Which biaxial strain in the (0001) plane brings the band gap of TiPBr (P3m1) to 1.040 eV? We accept results within 0.010 eV. Each run is done with GPAW 26.7.0 at the LDA level. The geometries come from an earlier relaxation with PBE+D3(BJ). Runs can be done at -1.5, -1, -0.5 and 0 % and nowhere else. Any answer has to come from one of these settings.

Run 1 is at -0.5 % and gives 1.066 eV. We are above the target. With one point the direction is unclear, so the next run is at 0 %. It yields 1.103 eV. Drawing a straight line through the last two results gives about -0.85 %. The next run is at -1 %, the nearest option. The result is 1.013 eV. -1 % and -0.5 % are neighbours among the available settings. Their results bracket the target of 1.040 eV. Neither result is close enough. The better of the two is -0.5 %, which gives 1.066 eV. On a straight line between them, the target would sit at about -0.75 %.